The aim is to find which of 10 crystals of space group Pnma has a Debye temperature of 677.0 K, to within 20.0 K. The Debye temperature is calculated for one candidate at a time with MACE-MPA-0+D3(BJ) in MACE 0.3.16.

The candidates and their volume per atom, as obtained in earlier calculations, are tabulated below.

```
candidate  volume per atom (Å³)
ScTa3O9                    11.3
Al2SnO5                    11.8
Li3NO4                      9.2
Zn2BrN                     18.1
Y3NbO7                     13.4
MgGeO3                      9.3
Y2Se2O                     21.4
Lu3NbO7                    12.7
LaLuSe3                    26.4
Al2GeO5                    11.2
```

Among crystals of space group Pnma, a larger volume per atom has mostly gone with a lower Debye temperature in earlier results. This trend is used to choose which candidate to try.

The first candidate is Al2SnO5, whose Debye temperature comes out at 531.8 K. The result lies below the target. The next choice, MgGeO3, has a smaller volume per atom of 9.3 Å³ and gives 753.8 K. This is too high, so a crystal with a larger volume per atom comes next: ScTa3O9, whose volume per atom is 11.3 Å³. It gives 437.0 K. The value falls short of the target, so the next candidate should have a smaller volume per atom. Al2GeO5, at 11.2 Å³, gives 668.9 K. With this the search is complete after four runs: this is the crystal required.